### Which strain along [001] under uniaxial stress gives AlN (zinc blende) the right mean nearest-neighbour distance

Here we're looking for the strain along [001] under uniaxial stress that gives AlN (zinc blende) a mean nearest-neighbour distance of 1.9102 Å, within 0.0004 Å. The calculations are done with RPBE in SIESTA 5.4.2. We can only run it at -2, -1, 0, +1 and +2 %, so those are the settings to pick from.

Starting at 0 %, we get 1.9120 Å. So far the result is too high. The physics helps here: stretching a crystal usually moves its atoms apart. Following that, we pick -1 %, which comes out at 1.9101 Å.

So we're within the tolerance, and that ends the search. To hit 1.9102 Å exactly, interpolation between the runs suggests about -0.95 %.